Which of 14 crystals that contain silicon has a minimum direct gap of 1.8 eV, to within 0.2 eV? The minimum direct gap is obtained candidate by candidate from PBE+D2 calculations in Quantum ESPRESSO. The geometries used here come from an earlier relaxation with PBE. Already known for all candidates is the mean atomic mass, shown in the table below.

| candidate | mean atomic mass (u) |
|---|---|
| SiGe (wurtzite) | 50.36 |
| SiO2 (C2) | 20.03 |
| Si5Ge (P3m1) | 35.51 |
| SiSn (zinc blende) | 73.40 |
| ZrSiO4 (P2/c) | 30.55 |
| TiSiO4 (P2) | 23.32 |
| Zr2SiGeO8 (I-4) | 34.26 |
| SiC (P3m1) | 20.05 |
| SiGe5N8 (F-43m) | 35.95 |
| Si4SnC5 (P3m1) | 29.11 |
| ZrSiO4 (F-43m) | 30.55 |
| Si3N4 (P31c) | 20.04 |
| Si3Ge3N8 (R-3m) | 29.59 |
| SiO2 (rutile) | 20.03 |

The choice of candidates rests on a trend seen in earlier results for crystals that contain silicon, where a higher mean atomic mass mostly comes with a smaller minimum direct gap. Calculated first, SiC has a minimum direct gap of 2.9 eV. The value lies above the target. The search therefore moves to Si4SnC5, with a higher mean atomic mass of 29.11 u, and obtains 2.2 eV. The last two results, taken on a straight line, point to a mean atomic mass of about 34.29 u. The closest remaining crystal, Zr2SiGeO8 with 34.26 u, gives 4.2 eV. With Zr2SiGeO8, the result moves away from the target, which shows that the mean atomic mass is not all that counts. The search is continued. Since the result is too high, SiGe5N8 is chosen next for its higher mean atomic mass (35.95 u). Its calculation yields 1.9 eV. This crystal is therefore the one sought, and the search ends.